Tuning HfSn3O8 (I-42m) to a target lattice parameter c by way of the pressure

This search looks for the pressure that brings the lattice parameter c of HfSn3O8 (I-42m) to 10.496 Å, within 0.010 Å, using PET-MAD-S 1.6 in UPET 0.3.1. We can run at 0, 2.5, 5, 7.5 and 10 GPa, nothing in between.

A first calculation at 0 GPa yields 10.713 Å. Next run: 5 GPa, chosen because the value is too high and pressure usually shortens the lattice parameters. It gives 10.556 Å. Following a straight line through the last two runs, about 6.9 GPa should hit the target. At 7.5 GPa, the nearest setting available, the result is 10.489 Å. This is within the tolerance, so the search ends.